This section searches 11 crystals that contain zinc for a mean nearest-neighbour distance of 2.6567 Å within 0.0300 Å, calculating one candidate after another with PBE in Quantum ESPRESSO.

For every candidate the mean atomic mass is available in advance:

| candidate | structure | mean atomic mass (u) |
|---|---|---|
| Mn3Zn2Al | P4/mmm | 54 |
| Zr2Zn | I4/mmm | 83 |
| ZnCd2PbSe4 | P3m1 | 102 |
| ZnAlTlO4 | R3m | 52 |
| SrLaNbZnO6 | F-43m | 48 |
| Zn2CdS3 | Cmc2_1 | 57 |
| ZnInPt6 | P4/mmm | 169 |
| ZnPbTe2 | P3m1 | 132 |
| Zn3Te2S | Cm | 81 |
| MgZn2Cd2CoO6 | Cm | 45 |
| Sc2Zn2P2C | P-6m2 | 42 |

In earlier results for crystals that contain zinc, the mean nearest-neighbour distance mostly rises with the mean atomic mass: a higher mean atomic mass goes with a larger mean nearest-neighbour distance. The candidates are chosen accordingly.

Calculation begins with MgZn2Cd2CoO6, which gives 2.0191 Å.

Since the value lies below the target, ZnPbTe2 is chosen for its higher mean atomic mass of 132 u. It yields 2.8242 Å.

A straight line through the last two results puts the target at a mean atomic mass of about 114 u. Of the crystals left, ZnCd2PbSe4 comes nearest, with 102 u, and gives 2.6440 Å.

This crystal is the one sought, and the search ends after three runs.